# CuIrAs2I2 (P2_1/c): matching a target density through the pressure

In this example we wanted to know at which pressure the density of CuIrAs2I2 (P2_1/c) reached 8.78 g/cm³, within 0.04 g/cm³. We answered this with PBE+D3(BJ) calculations in GPAW. We could only run calculations at 0, 2, 4 and 8 GPa, so we limited the search to these settings.

At 0 GPa, the first calculation gave 8.51 g/cm³. At this point the value was too low. We knew that pressure raises the density, so we chose 4 GPa as the next setting, on the side that this pointed to. It gave 8.95 g/cm³. The last two runs defined a straight line, which met the target at about 2.5 GPa. We chose 2 GPa as the nearest setting, and it gave 8.75 g/cm³. This met the target of 8.78 g/cm³ within the tolerance, so we stopped.